Using PBEsol in the unnamed code, we calculate the mean nearest-neighbour distance of 10 crystals that contain tungsten one at a time until one reaches 2.23 Å, within 0.03 Å.

For each candidate, the table gives the known mean atomic mass.

```
candidate   structure  mean atomic mass (u)
HfWO5            I4mm                  63.2
HfNbWC3          P3m1                  81.9
W4MoSi7Ge3         Cm                  83.1
Ta5W4Mo        P4/mmm                 173.6
ZrVWC2            R3m                  70.0
Ta2W3            R-3m                 182.7
BaW2O6           C2/m                  66.8
TaWC             P3m1                 125.6
VWSiC            Pmm2                  68.7
Ti4W5           P-3m1                 123.4
```

The choice follows a trend seen in earlier results for crystals that contain tungsten. Those with a higher mean atomic mass mostly have a larger mean nearest-neighbour distance.

1. For W4MoSi7Ge3, our first candidate, the mean nearest-neighbour distance is 2.60 Å.
2. Since the value lies above the target, we move to a lower mean atomic mass and take HfWO5, at 63.2 u. It yields 1.86 Å.
3. Linear estimate: a mean atomic mass of about 73.1 u. Among the remaining crystals, ZrVWC2 (70.0 u) comes nearest, and its result is 2.12 Å.
4. The value is too low. Next comes HfNbWC3, whose mean atomic mass of 81.9 u is higher, and it gives 2.21 Å.

The result lies within the tolerance of the target, which makes this the crystal we seek.